## Finding a suitable effective electron mass among crystals of space group P2/m

The question addressed here is which of 9 crystals of space group P2/m reaches an effective electron mass of 0.52 mₑ, allowing a deviation of 0.03 mₑ. Candidates were calculated singly with PBE in SIESTA 5.4.2. For each candidate, the minimum direct gap has already been calculated. These values are collected below.

| candidate | minimum direct gap (eV) |
|---|---|
| MgZn4CdO6 | 1.05 |
| LuYF6 | 7.26 |
| Cd4SiSnO8 | 0.60 |
| Sc5InN6 | 0.51 |
| Mg4SiSnO8 | 3.13 |
| NaLiIr2O4 | 1.40 |
| La4SeSO4 | 2.92 |
| Zn4SiSnO8 | 1.65 |
| ZnHgPb6Se8 | 0.87 |

Earlier results for crystals of space group P2/m show that those with a larger minimum direct gap mostly have a larger effective electron mass. This tendency guides the choice of the next candidate.

For Zn4SiSnO8, the first candidate, the calculated effective electron mass is 0.22 mₑ. As the result falls short of the target, the search moves to a larger minimum direct gap. The next candidate, Mg4SiSnO8 (3.13 eV), yields 0.33 mₑ. To raise the result, a candidate with a larger minimum direct gap is needed. LuYF6, at 7.26 eV, gives 0.54 mₑ. This crystal meets the target within the tolerance and is the one sought.